Matching a wanted effective hole mass within a set of crystals that contain tin

The target is an effective hole mass of 1.231 mₑ, within 0.060 mₑ. There are 9 crystals that contain tin to choose from. Each is calculated in turn with PBEsol in GPAW. Earlier calculations report the band gap for all candidates. The values are collected in the following table.

| candidate | band gap (eV) |
|---|---|
| MgHgSnSe2S2 (C2) | 1.23 |
| HfSiSnO6 (P1) | 3.21 |
| ZnHgSnSeS3 (P1) | 1.02 |
| Cs2SnPbBr4Cl2 (I4/mmm) | 0.77 |
| HfGe4SnO8 (P2/m) | 1.50 |
| Si5Sn3 (P-43m) | 0.43 |
| KScSn2O6 (Amm2) | 1.27 |
| Zn2SiSnP4 (I-4) | 1.09 |
| Hf4Ni4Ge3Sn (P-43m) | 0.54 |

Among crystals that contain tin, a larger band gap mostly goes with a larger effective hole mass. This follows from earlier results and guides the search.

For Si5Sn3, the first candidate, the calculated effective hole mass is 0.159 mₑ. The result is below the target. The next choice is Zn2SiSnP4, with a larger band gap of 1.09 eV. It gives 0.223 mₑ. This is under the target. Next is HfGe4SnO8, with a larger band gap of 1.50 eV. The result is 1.235 mₑ. This matches the target of 1.231 mₑ. The search stops with this crystal.